**Target maximum atomic spin moment among films that contain chromium**

This section searches 10 films that contain chromium for a maximum atomic spin moment of 3.395 μB ± 0.080 μB. Calculations use PBE in VASP, one candidate at a time. The mean nearest-neighbour distance of each candidate is known from earlier calculations:

```
candidate	crystal structure	film	mean nearest-neighbour distance (Å)
YCrO3(100)	Pnma	8.4 Å	1.9978
CrTe(10-10)	NiAs type	10.7 Å	2.8344
NbCrO4(110)	I4_1md	4.7 Å	1.8677
CrTeC(100)	Pmn2_1	5.1 Å	1.9906
V3Cr2B10(11-20)	–	8 Å, Cr at the surface	1.8958
CrNi2S2(10-11)	–	8 Å, Cr at the surface	2.2527
NbCr3C4(100)	C2/m	9.6 Å	1.9350
CrMo2Sn6(0001)	–	7 Å, Mo at the surface	2.8255
NbCrP(001)	Pnma	3.7 Å	2.4042
Cr2SbAs(11-20)	P-6m2	7.6 Å	2.5389
```

For films that contain chromium, earlier results indicate that the maximum atomic spin moment is mostly larger where the mean nearest-neighbour distance is larger. Candidates are selected accordingly.

1. Candidate 1: CrNi2S2(10-11), result 3.170 μB.
2. The value is too low. Cr2SbAs(11-20), whose mean nearest-neighbour distance is larger at 2.5389 Å, is calculated next and gives 3.171 μB.
3. Too low. Next candidate with a larger mean nearest-neighbour distance: CrMo2Sn6(0001) (2.8255 Å), result 3.383 μB.

Search complete: this crystal meets 3.395 μB.